Which of 10 films that contain arsenic has an ionisation energy of 5.55 eV, within 0.06 eV? The ionisation energy is calculated for one candidate at a time, with PBEsol in VASP.

Earlier calculations provide the mean nearest-neighbour distance of every candidate. The values are shown below.

| candidate | crystal structure | film | mean nearest-neighbour distance (Å) |
|---|---|---|---|
| BaCdAsF(100) | P4/nmm | 4.4 Å | 2.5681 |
| Al5InAs3P3(010) | Cm | 6.0 Å | 2.3911 |
| Al3GaBiAs3(11-20) | R3m | 4.1 Å | 2.4447 |
| Al3Ga2As2P3(010) | Cm | 7.8 Å | 2.3562 |
| LaZnAgAs2(11-20) | P3m1 | 6.4 Å | 2.5894 |
| Al3Ga2SbAs4(11-20) | R3m | 4.1 Å | 2.4259 |
| AlIn4As5(100) | I-4m2 | 4.3 Å | 2.5408 |
| InBAsP(100) | Pmn2_1 | 7.4 Å | 2.1074 |
| AlAs(11-20) | wurtzite | 8.0 Å | 2.4277 |
| Ga2In2SbAs3(11-20) | R3m | 4.2 Å | 2.5052 |

Earlier results for films that contain arsenic show that those with a larger mean nearest-neighbour distance mostly have a lower ionisation energy. This was used to guide the choice of candidates.

The first candidate is Al3Ga2SbAs4(11-20), and its ionisation energy comes out as 5.39 eV.

With the result too low, Al5InAs3P3(010) is taken next, as its mean nearest-neighbour distance of 2.3911 Å is smaller. It gives 5.49 eV.

The target of 5.55 eV is met by Al5InAs3P3(010), with 5.49 eV.